Looking among crystals of space group P-6m2 for one with the wanted shear modulus

The question here is which of 11 crystals of space group P-6m2 has a shear modulus of 30 GPa, within 2 GPa. The shear modulus is calculated with MACE-MPA-0 in MACE, one candidate at a time. Earlier calculations give the volume per atom for every candidate, as follows:

```
candidate	volume per atom (Å³)
NdMn6SiGe5	14.774
TaNb3C4	13.153
Sc2AlInO6	12.063
Mn6AuIr	12.762
MgAl7	17.176
Al2Ga2Cu7	13.631
SrCaO2	15.928
Zr2TaNbN4	11.386
CaPbO2	16.180
AlNi3Bi	15.662
Ti4SiGe	15.531
```

In earlier results for crystals of space group P-6m2, the ones with a larger volume per atom were mostly the ones whose shear modulus was lower, and that guided the order of the search. First came TaNb3C4. Its shear modulus came out at 76 GPa. The value is too high, so the next choice was Ti4SiGe, whose volume per atom is larger at 15.531 Å³. It came out at 72 GPa. That is too high, so the next candidate has a larger volume per atom: MgAl7, with 17.176 Å³. It gave 17 GPa. The linear estimate from the last two results is a volume per atom of about 16.787 Å³. The remaining candidate nearest to that is CaPbO2, at 16.180 Å³, and it gave 30 GPa. Since that is close enough to 30 GPa, this crystal is the one the search was meant to find, and the search ends after four runs.